Biaxial strain in the (010) plane as a control on the density of BaSrZr2O6 (Imm2)

We ask at which biaxial strain in the (010) plane the density of BaSrZr2O6 (Imm2) reaches 6.01 g/cm³, within 0.02 g/cm³, and answer this with rigid-ion Morse calculations in LAMMPS 22 Jul 2025. Calculations are available only at the following settings: -3, -2, -1 and 0 %.

Starting at 0 %, the result is 5.75 g/cm³. The current value is too low, and the physics offers a clear guide here: stretching a crystal usually lowers its density. Following this, the search turns to -2 %, where the value is 5.95 g/cm³.

From a linear estimate based on the last two runs, the target should lie near -2.6 %. A run at the nearest available setting, -3 %, gives 6.04 g/cm³. The search ends without a suitable setting. The target, 6.01 g/cm³, falls between the results for -3 % and -2 %, two adjacent settings, and neither lies within the tolerance. The nearer result is that of -3 %, at 6.04 g/cm³. Interpolating linearly between them suggests the target would be reached near -2.7 %.